Out of 10 crystals that contain silicon, one with a minimum optical phonon frequency of 132.9 cm⁻¹ is sought, within 4.0 cm⁻¹. Each candidate is calculated in turn with PBEsol in GPAW 26.7.0. The table below gives the bulk modulus of every candidate, taken from earlier calculations.

```
candidate	structure	bulk modulus (GPa)
Si7Sn	I-42m	85.28
SiGe	wurtzite	81.92
Si2Ge	P-3m1	85.81
NiSiGe	half-Heusler	139.37
TaWSiC	P3m1	264.54
RuSi	P2_13	228.61
Ti3Nb3SiGe2	P-62m	176.63
Ga2CdSiAs4	I-42m	69.06
Si2Sn	I-4m2	70.86
TiSi3C4	P3m1	209.53
```

For crystals that contain silicon, earlier results show that the minimum optical phonon frequency is mostly higher where the bulk modulus is higher. This helps in choosing which candidate to try. The first calculation, for Si2Sn, gives 61.1 cm⁻¹. That is too low, so the next candidate has a higher bulk modulus: Ti3Nb3SiGe2, with 176.63 GPa. It gives 133.3 cm⁻¹. The result meets the target value 132.9 cm⁻¹. This crystal is the one sought, found after two runs.